## Picking a crystal with a set volume per atom from crystals of space group I4/m

The question is which of 12 crystals of space group I4/m has a volume per atom of 12.5 Å³, within 0.4 Å³. To answer it, the volume per atom is calculated with PBEsol in VASP 6.6.1, one candidate after the other. The table below lists the mean atomic mass of each candidate, which is already known.

```
candidate  mean atomic mass (u)
Al4Pt                        61
Ca2RuSnO6                    40
Ca2HfRuO6                    46
Ba2CaMoO6                    51
Sr2CoReO6                    52
Al4Co                        33
Zr9Pd11                     100
HfTiPb2O6                    74
Ca2TaInO6                    47
La6In8ICl                   120
BaFe2Se4                     81
Al4Ni                        33
```

Earlier results indicate that, for crystals of space group I4/m, the volume per atom is mostly larger where the mean atomic mass is higher. The choice of candidates follows this pattern.

The search begins with Al4Pt. Its volume per atom is 15.2 Å³.

Since the value is too high, we turn to Ca2HfRuO6, with a lower mean atomic mass of 46 u. The result is 12.0 Å³.

A linear estimate based on the last two results points to a mean atomic mass of about 48 u, and Ca2TaInO6, the nearest remaining candidate at 47 u, yields 12.7 Å³.

This crystal is the one that was looked for, and the search ends here.